We searched for the biaxial strain in the (10-10) plane that brought the band gap of Li2NbBiO6 (R3) to 1.16 eV, to within 0.01 eV, using PBE calculations in VASP. Only a fixed set of settings was available for the simulations: -2, -1, 0, +1 and +2 %.

The initial run was made at -1 % and gave 1.38 eV. Too high, and with only one point the direction was unknown. A second run at -2 % gave 1.43 eV. Since the last step had gone the wrong way, a run at 0 %, on the opposite side, followed. It gave 1.33 eV. The change was in the right direction but too small, so +2 % was tried next and gave 1.16 eV. The value was within the tolerance of the target, which ended the search after four runs.